We wish to know the thickness of a film with (001) faces at which the mean nearest-neighbour distance of MgSiO3 (C2/m) comes to 1.7077 Å, give or take 0.0005 Å. Calculations with SevenNet-0, carried out in SevenNet 0.13.0, will settle the question. It should be borne in mind that the computations are limited to 5.5, 11, 16.5 and 22.1 Å.

The first run, at 16.5 Å, gives 1.7067 Å. The value is below the target. One run alone does not show the direction to move in, so we try 22.1 Å next and obtain 1.7079 Å. This lies within the tolerance, so we are finished after two runs.